Question: which of the 14 crystals that contain hafnium reaches a band gap of 7.12 eV, within 0.20 eV? It is answered by calculating one candidate at a time with G0W0@PBE in ABINIT 10.8.3. The crystal structures were relaxed beforehand with another method, PBEsol.

Already available for every candidate is its mean atomic mass:

\begin{tabular}{lrr}
\hline
candidate & structure & mean atomic mass (u) \\
\hline
ZrHfO4 & P-4m2 & 55.6 \\
HfNiGe & half-Heusler & 103.3 \\
SrHfS3 & P3m1 & 72.5 \\
HfPtSi & half-Heusler & 133.9 \\
SrHfO3 & cubic perovskite & 62.8 \\
HfSnO4 & P4/mmm & 60.2 \\
SrHfS3 & cubic perovskite & 72.5 \\
HfSiO4 & F-43m & 45.1 \\
ZrHfO4 & P4/mmm & 55.6 \\
HfO2 & rutile & 70.2 \\
HfO2 & P4\_2/mnm & 70.2 \\
CaHfS3 & P3m1 & 62.9 \\
HfO2 & P4\_2/nmc & 70.2 \\
BaHfS3 & P4mm & 82.4 \\
\hline
\end{tabular}

Since earlier results for crystals that contain hafnium mostly pair a higher mean atomic mass with a smaller band gap, this trend directs the search.

Candidate one, BaHfS3, has a band gap of 1.33 eV. To bring the value up, ZrHfO4 (P-4m2) is taken next, since its mean atomic mass is lower (55.6 u). The result is 5.90 eV. The straight line through the last two points meets the target at a mean atomic mass near 48.4 u. The candidate closest to this is HfSiO4 (45.1 u): 6.99 eV. This is the crystal that was looked for, so the search ends here.